## A crystal with the wanted maximum zone-centre phonon frequency without LO shift among crystals with the Heusler structure that contain molybdenum

The target was a maximum zone-centre phonon frequency without LO shift of 209.3 cm⁻¹, within 3.0 cm⁻¹. The candidates were 9 crystals with the Heusler structure that contain molybdenum. I calculated one at a time, with PET-MAD-S 1.6 in UPET. The table lists the mean atomic mass of each candidate. These values were known beforehand.

```
candidate  mean atomic mass (u)
TaWMo2                    139.2
Ta2GaMo                   131.9
TiTaMo2                   105.2
TaNbMo2                   116.4
Ta2CdMo                   142.6
AlRu2Mo                    81.3
TiNbMo2                    83.2
RuWMo2                    119.2
Ta2HgMo                   164.6
```

The choice follows a trend seen for crystals with the Heusler structure that contain molybdenum: where the mean atomic mass is higher, the maximum zone-centre phonon frequency without LO shift is mostly lower. First up was Ta2GaMo. The result was 202.7 cm⁻¹. The value was too low, so the next candidate needed a lower mean atomic mass. TaNbMo2 has 116.4 u. Its result was 203.9 cm⁻¹. That falls short. A crystal with a lower mean atomic mass should help, so I ran TiTaMo2, whose mean atomic mass is 105.2 u. It gave 257.4 cm⁻¹. The search came up empty after three runs. For a target of 209.3 cm⁻¹, the results and the search rule say the mean atomic mass should lie between 105.2 u and 116.4 u. No untried candidate does. TaNbMo2 was the closest, at 203.9 cm⁻¹.